Using the unnamed code with PBEsol, we search for the pressure at which the magnetocrystalline anisotropy energy of MnNiSi (P6_3/mmc) equals 0.0056 meV/atom within 0.0005 meV/atom. Calculations are possible at 0, 1.5, 3 and 6 GPa, but not at any setting in between.

The first calculation is made at 0 GPa and gives 0.0033 meV/atom.

At the extreme setting the value is too low. With no setting further out to try, the search has to continue on the opposite side, and 1.5 GPa is the next candidate. Its result is 0.0053 meV/atom.

The target of 0.0056 meV/atom is met within the tolerance, and the search ends here.